At which share of Cl replaced by F does the band gap of ZrCl2 (single layer) reach 2.53 eV, within 0.04 eV? This was determined with GLLB-SC calculations in GPAW. The geometries used here come from an earlier relaxation with PBEsol. Only the settings 0, 33.3, 66.7, 83.3 and 100 % were accessible in the calculations.

The first run, at 0 %, gives 1.77 eV.

At the outermost setting the value already fell short of the target, which leaves settings on one side only. Of these, 66.7 % is run next, with a result of 2.16 eV.

Still short of the target, the search continues further on at 83.3 %, where the result is 2.34 eV.

A further step in the same direction, to 100 %, gives 2.55 eV.

Since this is within the tolerance, no further runs are needed, and the search is complete after four runs.

To obtain 2.53 eV exactly, interpolation between the runs suggests a setting of about 98.4 %.

The table below collects every run from the preceding text, in the order of execution.

| share replaced (%) | band gap (eV) |
|---|---|
| 0 | 1.77 |
| 66.7 | 2.16 |
| 83.3 | 2.34 |
| 100 | 2.55 |